# Which of the crystals that contain iridium has the wanted volume per atom

Using revTPSS in VASP, I went through 15 crystals that contain iridium one at a time to find one with a volume per atom of 25.0 Å³, allowing 0.4 Å³. For every candidate the mean atomic mass was already available, as listed below.

```
candidate       structure  mean atomic mass (u)
PdIrGe                 Pm                   124
LiIr              WC type                   100
LaIrGe             I4_1md                   135
PtIrW2               Pmm2                   189
PtIr                 R-3m                   194
AlIr            CsCl type                   110
IrRu4W               Amm2                   130
LiGa2Ir           Heusler                    85
PtIrSi       half-Heusler                   138
AlGaIr2            P4/mmm                   120
TiIr2WO8               Pm                    62
Pd3Pt2IrGe3            Pm                   124
PtIr                 Cmmm                   194
IrSb3                Im-3                   139
ZrIr2MoSi2         Pmc2_1                   105
```

I relied on a trend seen in earlier results for crystals that contain iridium: a higher mean atomic mass mostly came with a larger volume per atom.

The first candidate was LaIrGe, and its volume per atom came out as 22.3 Å³. The result was below the target, so the next candidate needed a higher mean atomic mass. I chose IrSb3 (139 u), which gave 24.9 Å³. That matched the target of 25.0 Å³ within the tolerance, which made this crystal the answer.